At which strain along [111] under uniaxial stress does the transverse strain of BaZrO3 (cubic perovskite) come to 0.131 %, within 0.020 %? Calculations with RPBE in GPAW answer this. Runs are possible at -1, -0.5, +0.5 and +1 % and at no other setting.

We start at −1 %, which gives 0.252 %. With the result too high, the choice of the next setting follows from the fact that a crystal that is stretched in one direction usually shrinks across it. Running −0.5 % gives 0.125 %.

That result is close enough to 0.131 %, and the search stops. An interpolation between the runs gives about −0.524 % as the setting for exactly 0.131 %.